Our aim was to locate the share of Pd replaced by Ni at which Ti5Pd3Si8 (Pm) has a mean nearest-neighbour distance of 2.422 Å, allowing a deviation of 0.004 Å, and we did this through a series of MACE-MPA-0 calculations in MACE. The set of settings we were able to run comprises 0, 33.3, 66.7 and 100 % and nothing else.

We began at 33.3 % and obtained 2.450 Å. Since the value was above the target and one run alone gave no indication of direction, we tried 100 % next and obtained 2.381 Å. From a linear estimate based on the last two runs we expected the target at about 60 %, so we ran at 66.7 %, the closest setting available, and obtained 2.420 Å. This lies within the tolerance, so the search ended here after three runs.